Setting the mean nearest-neighbour distance of MgSiN2 (I-42d) by thickness of a film with (110) faces

The aim is to find the thickness of a film with (110) faces at which MgSiN2 (I-42d) has a mean nearest-neighbour distance of 1.770 Å to within 0.001 Å, using PET-OMat-S+D3(BJ) in UPET. We can carry out calculations at 4.9, 6.5, 8.2 and 9.8 Å, and at no other settings.

The run at 6.5 Å comes out at 1.782 Å.

Too high, but a single run gives no direction, so we added a run at 8.2 Å. It gives 1.794 Å.

That step went the wrong way, so we tried 4.9 Å, on the other side, which gives 1.771 Å.

That is within the tolerance of the target, so the search stops here.